## Screening single layers for a particular ionisation energy

Which of 16 single layers has an ionisation energy of 7.7 eV, within 0.1 eV? The ionisation energy is calculated with HSE06 in VASP, one candidate at a time. The geometries were not optimised in these calculations but taken from an earlier relaxation with r2SCAN.

Previous calculations have established the band gap of all the candidates, which are summarised in the table below.

| candidate | band gap (eV) |
|---|---|
| Pt2SnTe6 | 0.852 |
| TiS3 | 1.117 |
| MgO | 4.279 |
| Bi2Sb4TeSe8 | 1.014 |
| Sc2Pb2S5 | 1.157 |
| HfS2 | 2.166 |
| Pt2SnS6 | 2.391 |
| Cs2O | 1.272 |
| CrPS4 | 2.384 |
| CaMg4ZnCl12 | 6.499 |
| In2PbTe4 | 0.339 |
| Ga2SeS | 3.091 |
| Zn3NiBr8 | 3.571 |
| BiSbTe2S | 1.196 |
| ZrSnS4 | 1.193 |
| Pt2SnSe6 | 1.770 |

Among single layers, previous calculations indicate that a larger band gap usually goes with a higher ionisation energy. This trend informs which candidate to examine next.

Beginning with Pt2SnS6, the ionisation energy is found to be 6.8 eV.

With the value below the target, Zn3NiBr8 is chosen for its larger band gap of 3.571 eV. Its result is 7.7 eV.

This is the crystal the search was meant to find, and it took two runs to reach it.